We have 9 crystals of space group Pbam that contain oxygen and want one with a formation energy of −2.1057 eV/atom, within 0.0400 eV/atom. The formation energy is calculated for one candidate at a time, with PBE using the unnamed code.

Earlier calculations already give the volume per atom of each candidate, as listed in the table below.

```
candidate  volume per atom (Å³)
Cd2SiO4                    11.2
HfCd2O4                    13.5
Ta2O5                      18.0
Mg2SnO4                    11.5
Zn2SnO4                    12.0
Ca2SnO4                    13.4
TiCd2O4                    12.3
Cd2SnO4                    13.2
Ca2PbO4                    14.3
```

The choice is guided by earlier results for crystals of space group Pbam that contain oxygen. In these, a larger volume per atom mostly comes with a lower formation energy.

1. The search starts with Zn2SnO4, which gives −1.4668 eV/atom.
2. This is above the target. A larger volume per atom should help. Ca2PbO4 has a volume per atom of 14.3 Å³, and its result is −2.1309 eV/atom.

This crystal therefore meets the target, and the search stops after two runs.